**Tuning the in-plane stress of Zn3CdHgS5 (R3m) by varying the biaxial strain in the (0001) plane**

In this example, the biaxial strain in the (0001) plane is sought at which the in-plane stress of Zn3CdHgS5 (R3m) reaches -1.672 GPa, within 0.200 GPa. The question is answered by calculations with WC in SIESTA 5.4.2. Calculations can be run only at the following settings: -1.6, -0.8, +0.8 and +1.6 %.

To begin with, a calculation is made at -0.8 %. It gives -0.947 GPa. A value that is too high has been obtained. As more stretching needs more tensile stress, the next run is made at -1.6 %. This run yields -1.797 GPa. This is within the tolerance, so the search is complete.